The aim is to find, among 12 crystals of space group R-3m, one with an elastic constant C11 of 311.28 GPa, within 20.00 GPa. Candidates are calculated one by one with PET-OMat-S in UPET 0.3.1.

The mean nearest-neighbour distance of every candidate is known from earlier calculations:

```
candidate   mean nearest-neighbour distance (Å)
Co3Pd                                      2.50
AlCoCu2                                    2.55
Nb6MoN7                                    2.20
NaHgBr2                                    3.07
Li6ScPb                                    2.80
Li2Zn4NiPt                                 2.54
FeCo2Pt4                                   2.64
HfTa2Nb2N5                                 2.21
Ta4NbC5                                    2.23
Hf3TaC4                                    2.29
VAgTe2                                     2.85
Ga2PCl                                     2.66
```

Earlier results for crystals of space group R-3m show that a larger mean nearest-neighbour distance mostly goes with a lower elastic constant C11. This guides the choice.

First calculated is Hf3TaC4: 486.72 GPa. Above the target. Next is FeCo2Pt4, whose mean nearest-neighbour distance is larger at 2.64 Å, giving 349.63 GPa. Linear estimate: a mean nearest-neighbour distance of about 2.74 Å. Nearest remaining candidate: Li6ScPb, at 2.80 Å, giving 47.39 GPa. The last two results, joined by a straight line, place the target at a mean nearest-neighbour distance of about 2.66 Å. Ga2PCl, at 2.66 Å, is nearest and gives 70.94 GPa. The search ends without a match. The results so far and the rule that guided the search indicate that the wanted crystal should have a mean nearest-neighbour distance between 2.64 Å and 2.66 Å, but no untried candidate falls in that range. The closest result was that of FeCo2Pt4, at 349.63 GPa.